Here we go through 9 crystals of space group I-4m2, calculating the maximum zone-centre phonon frequency without LO shift of one at a time with SevenNet-0 in SevenNet, until one reaches 630 cm⁻¹ within 20 cm⁻¹. For guidance, the table below gives the known mean atomic mass of each candidate.

<table>
<tr><th>candidate</th><th>mean atomic mass (u)</th></tr>
<tr><td>CaMnIrP2</td><td>70</td></tr>
<tr><td>ErMnCoSi2</td><td>67</td></tr>
<tr><td>Cd5TeSe2S2</td><td>91</td></tr>
<tr><td>SnSiO4</td><td>35</td></tr>
<tr><td>HfTiO4</td><td>48</td></tr>
<tr><td>Y2CuPSe2</td><td>72</td></tr>
<tr><td>HfVCoSi2</td><td>69</td></tr>
<tr><td>Ga3Sb2P</td><td>81</td></tr>
<tr><td>La3Si2N3O4</td><td>48</td></tr>
</table>

The choice is guided by a trend seen in earlier results for crystals of space group I-4m2: a higher mean atomic mass mostly means a lower maximum zone-centre phonon frequency without LO shift. For Y2CuPSe2, the first candidate, the maximum zone-centre phonon frequency without LO shift is 272 cm⁻¹. This is too low, so we go to a crystal with a lower mean atomic mass: HfTiO4, whose mean atomic mass is 48 u. It gives 621 cm⁻¹. This crystal meets the target of 630 cm⁻¹, so the search stops after two runs.